### Finding the biaxial strain in the (0001) plane that gives Mg2PBr (P3m1) its wanted band gap

This search asks at which biaxial strain in the (0001) plane Mg2PBr (P3m1) reaches a band gap of 1.523 eV, within 0.020 eV. VASP with PBE supplies the values. Only the settings -3.6, -2.4, -1.2 and 0 % are available for a run, and the search stays within them.

The search begins at 0 %, which gives 1.829 eV. The search starts at the end of the available range, but the value there is too high. As a result, every remaining candidate lies on one side, and -1.2 % comes next. It yields 1.751 eV. The direction is right, the step too small. At -3.6 %, further along, we obtain 1.510 eV. With this value inside the tolerance, no further run is needed. Exactly 1.523 eV would correspond to about -3.47 %, interpolating between the runs.